Finding a crystal with a target band gap among films that contain zinc

The question here is which of 11 films that contain zinc has a band gap of 0.9 eV, within 0.1 eV. The band gap was calculated with PBEsol in GPAW, for one candidate at a time.

For each candidate, the mean nearest-neighbour distance is already known from earlier calculations, as listed below.

```
candidate            crystal structure                     film  mean nearest-neighbour distance (Å)
Ta2ZnO6(001)                        C2                   17.5 Å                               1.8723
Zn2TeS(11-20)                      R3m                    8.1 Å                               2.3565
Zn3HgPt2(001)                        –   7 Å, Hg at the surface                               2.5468
TiZn3(111)                  Cu3Au type                   11.1 Å                               2.6767
ZnHgSe2(10-10)                  P6_3mc                   10.8 Å                               2.4658
MnZnSe2(11-20)                    P3m1                    4.0 Å                               2.3946
Mg5Zn3Cu2O10(11-20)                  –   8 Å, Cu at the surface                               1.9073
K5Zn2Hg8(110)                        –  11 Å, Zn at the surface                               3.0302
Na4ZnCdS4(001)                    I222                   21.8 Å                               2.5393
ZnCdHgTe3(11-20)                  P3m1                    6.7 Å                               2.6777
Zn3CdO4(11-20)                    P3m1                    4.9 Å                               1.9219
```

The choice is guided by earlier results for films that contain zinc: those with a larger mean nearest-neighbour distance mostly have a smaller band gap. The first candidate is Zn3HgPt2(001), whose band gap comes out as 0.0 eV. The value lies below the target. A crystal with a smaller mean nearest-neighbour distance is therefore next: Zn2TeS(11-20), whose mean nearest-neighbour distance is 2.3565 Å. It gives 1.9 eV. A straight line through the last two results puts the target at a mean nearest-neighbour distance of about 2.4567 Å. Of the candidates left, ZnHgSe2(10-10) comes nearest (2.4658 Å), and it gives 0.5 eV. Fitting a straight line to the last two results gives a mean nearest-neighbour distance of about 2.4346 Å for the target. The next candidate is MnZnSe2(11-20) (2.3946 Å), the nearest one remaining, which gives 0.9 eV. With this result, the crystal is identified after four runs.